**Finding a crystal with the wanted transverse speed of sound among crystals of space group P4/mmm**

The goal is a transverse speed of sound of 1.683 km/s, within 0.090 km/s, among 14 crystals of space group P4/mmm. We calculate candidates one by one with SevenNet-0 in SevenNet. Previous calculations supply the mean nearest-neighbour distance for all candidates. We list them here.

```json
[
  {"candidate": "ZrHfB2", "mean nearest-neighbour distance (Å)": 2.4367},
  {"candidate": "BaSr2Nb3O9", "mean nearest-neighbour distance (Å)": 2.2159},
  {"candidate": "Sc4AlGaN6", "mean nearest-neighbour distance (Å)": 2.1343},
  {"candidate": "BaSnSO2", "mean nearest-neighbour distance (Å)": 2.3961},
  {"candidate": "Ba2TaAlO6", "mean nearest-neighbour distance (Å)": 2.1531},
  {"candidate": "TaCo6W", "mean nearest-neighbour distance (Å)": 2.5560},
  {"candidate": "BaGe2PbO6", "mean nearest-neighbour distance (Å)": 2.1198},
  {"candidate": "PdPt", "mean nearest-neighbour distance (Å)": 2.7745},
  {"candidate": "LiAgF2", "mean nearest-neighbour distance (Å)": 2.3218},
  {"candidate": "In2TeSe", "mean nearest-neighbour distance (Å)": 3.0644},
  {"candidate": "Pb2TeSe", "mean nearest-neighbour distance (Å)": 3.2034},
  {"candidate": "ZrHf2NbN4", "mean nearest-neighbour distance (Å)": 2.2117},
  {"candidate": "Co6NiPt", "mean nearest-neighbour distance (Å)": 2.4890},
  {"candidate": "Zr2SN", "mean nearest-neighbour distance (Å)": 2.4546}
]
```

Among crystals of space group P4/mmm, a larger mean nearest-neighbour distance mostly goes with a lower transverse speed of sound, according to earlier results. This guides which candidate we try.

For Ba2TaAlO6, the first candidate, we get 3.644 km/s. Too high, so we pick PdPt, with a larger mean nearest-neighbour distance of 2.7745 Å, and get 1.697 km/s. This crystal meets the target of 1.683 km/s, so the search ends after two runs.